# Tuning the band gap of ScN (rock salt) by share of Sc replaced by Al

Search for the share of Sc replaced by Al that brings the band gap of ScN (rock salt) to 2.3 eV, within 0.2 eV, using RPBE calculations in VASP 6.6.1. The available settings are 25, 50, 75 and 100 %. No runs are possible between or beyond them.

The first calculation, at 100 %, comes out at 4.4 eV. An end setting was used first and its value is too high. Only one side is left to search, and 75 % comes next, with 2.2 eV. This is close enough to 2.3 eV, so the search ends here, after two runs.